# Looking through crystals that contain fluorine for a target volume per atom

We look for a crystal among 16 crystals that contain fluorine whose volume per atom is 24.388 Å³, within 0.600 Å³. The volume per atom is calculated with PBE, using VASP 6.6.1, for one candidate after the other.

Here are the candidates with their mean atomic mass, which is known in advance.

| candidate | structure | mean atomic mass (u) |
|---|---|---|
| BaWF6 | Fm-3m | 54.39 |
| KNiF3 | cubic perovskite | 30.96 |
| CsRbF2 | R-3m | 64.09 |
| NiAgF4 | Cmmm | 40.43 |
| SrCdF4 | P4/mmm | 46.00 |
| TiF2 | fluorite | 28.62 |
| BaMgBO3F | P-6 | 34.21 |
| SrSnF4 | P2_1 | 47.05 |
| ScF3 | Fm-3m | 25.49 |
| MgZnGa4N4F4 | F-43m | 35.76 |
| MgZrF6 | Fm-3m | 28.69 |
| Li3ScCl4F2 | I4/mmm | 24.56 |
| Rb2NiF6 | Fm-3m | 38.18 |
| MnTlF3 | cubic perovskite | 63.26 |
| Li2AgF3 | P-3m1 | 29.79 |
| BaCaCl2F2 | R-3m | 47.72 |

In earlier results for crystals that contain fluorine, the mean atomic mass and the volume per atom mostly rise together, so a higher mean atomic mass points to a larger volume per atom. This guides the choice.

A first calculation for CsRbF2 gives 26.070 Å³. The value lies above the target. We therefore choose a crystal with a lower mean atomic mass, namely BaWF6 (54.39 u), which gives 24.047 Å³. The search ends here, as this crystal matches what we were looking for.